Our question is simple to state: what biaxial strain in the (001) plane brings the minimum direct gap of NaBH8O7 (P-1) to 4.044 eV, to within 0.004 eV? Calculations with PBE+D3(BJ) in VASP 6.6.1 will tell us. Runs are available at -2, -1, 0, +1 and +2 % and at no other settings.

Our starting point is +2 %, which gives 3.961 eV. The value from the first run, made at the end of the range, is too low. The remaining settings all lie on one side, so 0 % comes next. It yields 3.999 eV. Drawing a straight line through the last two results, we expect the target near -2.4 %. We run at -2 %, the closest setting we can use, and get 4.043 eV. That is within the tolerance, and no further runs are needed.